Screening crystals that contain sodium for a wanted formation energy

Among 9 crystals that contain sodium, the goal is a formation energy of −1.03 eV/atom, within 0.04 eV/atom. Candidates are calculated individually with PBE using the unnamed code.

The volume per atom values below come from earlier calculations, one for each candidate.

| candidate | structure | volume per atom (Å³) |
|---|---|---|
| NaLaNi2O4 | Amm2 | 13.45 |
| NaHg2SI | P4/mmm | 31.73 |
| Na4SiGeS4O2 | Cm | 21.23 |
| Na2Ga | I4/mcm | 27.83 |
| Na5In3O4 | P2 | 19.62 |
| Na4MgTe2Br2 | I4/mmm | 28.20 |
| NaLi3H8Cl4O4 | C2/m | 12.39 |
| NaTaS3 | R3c | 21.65 |
| NaScBi2As2 | Pmm2 | 26.33 |

Among crystals that contain sodium, the earlier results show a trend: a larger volume per atom mostly comes with a higher formation energy. This tells us where to look.

First up is NaHg2SI, and its formation energy is −0.45 eV/atom. That is too high, so the next candidate should have a smaller volume per atom: NaScBi2As2, with 26.33 Å³. It gives −0.39 eV/atom. Against the trend, NaScBi2As2 ends up further from the target. That means the volume per atom does not account for everything. Since the result is too high, I moved to a crystal with a smaller volume per atom, namely Na5In3O4 (19.62 Å³), which gives −1.01 eV/atom. This crystal matches the target within tolerance, which ends the search.